**Searching crystals of space group P3m1 that contain arsenic for a wanted lattice parameter a**

The target was a lattice parameter a of 4.230 Å, within 0.010 Å. The candidates were 8 crystals of space group P3m1 that contain arsenic. I calculated one at a time, with AM05 in VASP 6.6.1. Each candidate's mean atomic mass was already available:

| candidate | mean atomic mass (u) |
|---|---|
| In2AsP | 84 |
| Ga3AsP2 | 58 |
| Al2BSb2As | 64 |
| In3AsP2 | 80 |
| Al3AsP2 | 36 |
| SrAl2GaAs | 57 |
| Ga2In4Sb3As3 | 99 |
| Ga2In4As3P3 | 76 |

The choice follows a trend seen for crystals of space group P3m1 that contain arsenic: where the mean atomic mass is higher, the lattice parameter a is mostly larger too. First up was Ga3AsP2. The result was 3.900 Å. That falls short. A crystal with a higher mean atomic mass should help, so I ran In2AsP, whose mean atomic mass is 84 u. It gave 4.230 Å. This one fits, so I stopped here.